I look for the biaxial strain in the (001) plane at which the minimum direct gap of Ga2O3 (C2/m) comes to 1.81 eV, within 0.02 eV, using PBEsol in GPAW. Before these calculations, the structures were relaxed with PBE. Runs were possible only at 0, +1, +2 and +3 %, so the answer is limited to these settings.

The run at +3 % comes first and gives 1.32 eV.

The first run uses the setting at one end of the range and gives a value that is too low. Only settings on one side remain, so +1 % comes next. It gives 1.66 eV.

The last two runs, joined by a straight line, point to about +0.1 %. I take 0 % as the nearest setting and obtain 1.81 eV.

This is within the tolerance, so I stopped after three runs.